The density of Sc2Ge2O7 (C2/m) depends on the pressure. Using LDA in SIESTA, we search for the setting that brings it to 4.60 g/cm³, within 0.02 g/cm³. Calculations can be carried out only at the following settings: 0, 3, 6, 9 and 12 GPa.

The run at 0 GPa serves as a starting point and gives 4.31 g/cm³. It is known that pressure raises the density. With the present value too low, the search therefore continues with 3 GPa, and the result is 4.40 g/cm³. A straight line through the last two runs reaches the target at about 9.7 GPa. The nearest available setting is 9 GPa, which gives 4.60 g/cm³. The result falls within the tolerance, and the search stops after three runs.